Screening crystals that contain indium for a chosen band gap

Which of 13 crystals that contain indium has a band gap of 1.07 eV, within 0.10 eV? I calculated the band gap with HSE06 in VASP, one candidate at a time. The crystal structures come from an earlier relaxation with r2SCAN. The known mean atomic mass of the candidates is as follows.

```
candidate            mean atomic mass (u)
ScInN2 (R-3m)                          47
Al2InBi2As (Cm)                       110
Al7Ga2InSb6As4 (Pm)                    74
InAu2BiO4 (P-3m1)                      98
In2HgTe4 (Aem2)                       134
Y2Sc2AlInSb6 (P2/m)                    95
In5As4P (R3m)                          90
In2SbAs (I-42d)                       107
In4TeS3 (Pm)                           85
InMoO4 (Cmmm)                          46
Ga3In2Sb5 (Imm2)                      105
In4SiO8 (C2/m)                         47
ScIn5N6 (P3m1)                         59
```

I relied on a trend seen in earlier results for crystals that contain indium: where the mean atomic mass is higher, the band gap mostly falls.

My first calculation was for ScInN2. The result is 3.06 eV. Since the result is too high, the next candidate has a higher mean atomic mass. I chose Ga3In2Sb5 (105 u), which gives 0.49 eV. The linear estimate from the last two results is a mean atomic mass of about 92 u. Among the remaining crystals, In5As4P with 90 u is nearest, and its result is 0.53 eV. The result lies below the target, so the next candidate was Al7Ga2InSb6As4, with a lower mean atomic mass of 74 u. Its result is 1.07 eV. I therefore take this crystal as the answer to the search, after four runs in total.